# Setting the mean nearest-neighbour distance of TiAlW (Fmm2) by adjusting the strain along [010] under uniaxial stress

Problem: find the strain along [010] under uniaxial stress for which the mean nearest-neighbour distance of TiAlW (Fmm2) is 2.6728 Å, within 0.0010 Å. Method: calculations with PBEsol, carried out in Quantum ESPRESSO. Only the settings -2.4, -1.6, -0.8 and 0 % are available for the runs, so the answer has to be one of these.

We start at -0.8 %. The result is 2.6689 Å. The value so far is too low. Since stretching a crystal usually moves its atoms apart, the next setting to try is 0 %, which gives 2.6729 Å.

Since this value lies within the tolerance, no further run is needed. The exact value of 2.6728 Å would lie at about -0.020 %, by interpolation between the runs.